This search concerns MgHgS2 (P-4m2) and its minimum direct gap. The target is 1.559 eV, with a tolerance of 0.008 eV. The setting to vary is the pressure, and the runs use r2SCAN in VASP 6.6.1. Calculations are available only at 0, 1, 2 and 4 GPa.

The first setting tried is 0 GPa. The calculation gives 1.514 eV.

The first run was made at a setting at one end of the range, and its value was too low, so only settings on one side remain. The next run therefore uses 1 GPa, which gives 1.558 eV. The result falls inside the tolerance. The search is complete.